Using SIESTA 5.4.2 with LDA, we search for the biaxial strain in the (0001) plane at which the density of NiAs (NiAs type) equals 7.91 g/cm³ within 0.01 g/cm³. Calculations are possible at 0, +0.75, +1.5 and +2.25 %, but not at any setting in between.

Starting at 0 %, we obtain 8.10 g/cm³. The value so far is too high. Since stretching a crystal usually lowers its density, the next setting should be +1.5 %, which gives 7.98 g/cm³. From a straight line through the two most recent points, the target lies near +2.38 %. At +2.25 %, the nearest available setting, the result is 7.91 g/cm³. The target of 7.91 g/cm³ is met within the tolerance, and the search ends here.